### Finding the thickness of a film with (010) faces that gives GaIn3N4 (Cm) a chosen mean nearest-neighbour distance

The task is to find the thickness of a film with (010) faces at which the mean nearest-neighbour distance of GaIn3N4 (Cm) reaches 2.041 Å, within 0.004 Å. Calculations with MACE-MPA-0 in MACE answer it. Only 3.4, 5.2, 6.9 and 8.6 Å can be used. Other settings are not available for runs.

First run: at 3.4 Å, the value is 1.970 Å. No setting lies past the one used first. That first value was too low. The search can therefore move in one direction only. It moves to 5.2 Å, which gives 2.026 Å. The change helped but was not enough. A run further on, at 6.9 Å, gives 2.029 Å. The last step went the right way. It did not go far enough. The next run is at 8.6 Å. It gives 2.042 Å. This lies within the tolerance. The search took four runs.